# A target density among crystals of three elements

Among 10 crystals of three elements, the aim is to find a crystal with a density of 3.475 g/cm³, within 0.100 g/cm³. Each candidate is calculated in turn, using PET-OMAD-S+D3(BJ) in UPET. Already known for every candidate, the mean atomic mass is given in the following table.

```
candidate,structure,mean atomic mass (u)
ZnHg2Te3,Imm2,141.56
Si5GeC6,P3m1,23.76
Ge2SiN4,I-42d,32.77
ZnCdSe2,P3m1,83.93
Al2BAs3,P3m1,48.26
Cd2TeSe,P-4m2,107.85
Al5BN6,R32,19.15
Cd3SeS2,Imm2,80.05
TeSeO6,C2,37.82
AlB2N3,Imm2,15.10
```

The choice is guided by earlier results for crystals of three elements, where the density is mostly higher when the mean atomic mass is higher. The first calculation, for ZnCdSe2, yields 5.719 g/cm³. This is too high, so the next candidate should have a lower mean atomic mass. The choice is AlB2N3, whose mean atomic mass is 15.10 u, and it gives 3.504 g/cm³. Since the result lies within the tolerance around the target of 3.475 g/cm³, this crystal is the one sought, and the search is complete.